**Finding the biaxial strain in its plane that gives a target minimum direct gap for ZrTi2SnS8 (single layer)**

Question: at what biaxial strain in its plane does the minimum direct gap of ZrTi2SnS8 (single layer) reach 0.75 eV, within 0.01 eV? I answered this with PW91 calculations in GPAW. The input structures are PBEsol-relaxed. The setting can only take the values 0, +1, +2 and +4 %.

First run, at 0 %: 0.50 eV. Result of the first run is too low, and it was taken at the outermost setting. The search therefore continues on the only side left, with +1 %, giving 0.57 eV. The last two runs, joined by a straight line, reach the target at roughly +3.6 %. At +4 %, the nearest possible setting, the result is 0.75 eV. That is within the tolerance of the target, so the search stops here after three runs.